### Screening films that contain selenium for surface energy

Calculations with PET-MAD-S 1.6+D3(BJ) in UPET 0.3.1, carried out for one candidate at a time, are used to find which of 11 films that contain selenium has a surface energy of 0.354 J/m² within 0.010 J/m².

The mean nearest-neighbour distance of every candidate is known from earlier calculations and is given in the following table.

```
candidate              crystal structure    film  mean nearest-neighbour distance (Å)
Cd4HgTe4Se(100)                     Imm2   9.1 Å                               2.7170
HgSe(110)                    zinc blende   6.5 Å                               2.6218
CdHg4TeSe4(010)                     Imm2   9.0 Å                               2.6199
Mg2HgTe2Se(100)                     Imm2   6.7 Å                               2.6683
ZnInAsSe(11-20)                      R3m  16.7 Å                               2.4707
Zn5Te3Se2(11-20)                     R3m   4.2 Å                               2.4724
ZnHgTeSe(11-20)                      R3m   8.8 Å                               2.5423
MgZn4SeS4(11-20)                     R3m   3.9 Å                               2.2744
Bi2SeO2(101)                      I4/mmm   3.7 Å                               2.2702
ZnBe3Cd2Te3Se3(10-10)               P31m  18.3 Å                               2.3473
Cd2SeS(100)                       Pmn2_1   8.6 Å                               2.5132
```

For films that contain selenium, previous results show a lower surface energy in most cases where the mean nearest-neighbour distance is larger. This relation directs the search.

The initial calculation, for Mg2HgTe2Se(100), yields 0.452 J/m². Since the result is too high, Cd4HgTe4Se(100) is chosen next for its larger mean nearest-neighbour distance (2.7170 Å). Its calculation yields 0.363 J/m². The result matches the target of 0.354 J/m² within the tolerance, so this is the crystal that was looked for.